Mg3HgTe3S (Pmm2): adjusting the strain along [100] under uniaxial stress to obtain a set volume per atom

For Mg3HgTe3S (Pmm2), the strain along [100] under uniaxial stress was varied to bring the volume per atom to 31.295 Å³, within 0.010 Å³. Each run was a PET-MAD-S 1.6 calculation in UPET 0.3.1. Calculations could be done only for the settings -1, -0.5, 0, +0.5 and +1 %, and no values between or beyond these were available.

I started at 0 %, which gave 31.369 Å³. At this point the value was too high. From physics, stretching a crystal usually gives it more volume. Following this, -1 % was run next and gave 31.262 Å³.

From a straight line through the two most recent runs, the target lay at about -0.69 %. The next run was made at -0.5 %, the nearest available setting, and gave 31.313 Å³. The search stopped with no setting inside the tolerance. Between the neighbouring settings -1 % and -0.5 % the result passed 31.295 Å³, but neither point was near enough. The closest was -0.5 %, which gave 31.313 Å³. Drawing a straight line between the two results gave roughly -0.68 % for the target.